The question is which of these 17 crystals that contain magnesium has an electron mean free path at 300 K of 3.3 nm, within 0.6 nm. The electron mean free path at 300 K is calculated with r2SCAN in the unnamed code, one candidate at a time. Here is the Drude plasma energy of each candidate, taken from earlier calculations:

| candidate | structure | Drude plasma energy (eV) |
|---|---|---|
| BaMgGa3 | I-4m2 | 4.083 |
| MgZnSn | half-Heusler | 4.411 |
| YMg3 | Fm-3m | 4.697 |
| MgCuSn | half-Heusler | 7.105 |
| MgScCu2 | Heusler | 5.763 |
| Y3MgO | Pm-3m | 2.988 |
| MgAuSn | half-Heusler | 6.747 |
| MgB2 | P6/mmm | 7.088 |
| SrMg2AlIn | I4mm | 4.847 |
| MgNiSb | half-Heusler | 5.891 |
| LiMg | P4/mmm | 7.268 |
| BaMgGa | P4/nmm | 3.252 |
| Sr3MgO | Pm-3m | 3.112 |
| YMg | CsCl type | 4.171 |
| LaMg | CsCl type | 3.594 |
| MgAg | CsCl type | 8.615 |
| CaMg3 | Fm-3m | 5.006 |

The choice follows a trend seen in earlier results for crystals that contain magnesium: those with a higher Drude plasma energy mostly have a longer electron mean free path at 300 K as well.

Starting with LiMg, the calculated electron mean free path at 300 K is 16.8 nm. The last result lies above the target. Going to a lower Drude plasma energy, the choice is LaMg with 3.594 eV, giving 2.9 nm. That result is within the tolerance of the target, so this is the crystal the search was after.